The aim here is to find the biaxial strain in the (0001) plane at which GaInP2 (P3m1) has a minimum direct gap of 1.468 eV, within 0.020 eV. The minimum direct gap was calculated with HSE06@PBE in GPAW. All structures were taken from an earlier relaxation with PBEsol. Runs could be performed only at -1.6, -0.8, 0, +0.8 and +1.6 %.

Starting at 0 %, we obtain 1.403 eV. This lies below the target. To learn in which direction the value changes, a second run was made at +0.8 %, giving 1.318 eV. A straight line through the last two runs reaches the target at about -0.61 %. The nearest available setting is -0.8 %, which gives 1.478 eV. This value is close enough to the target of 1.468 eV, and no further runs are needed.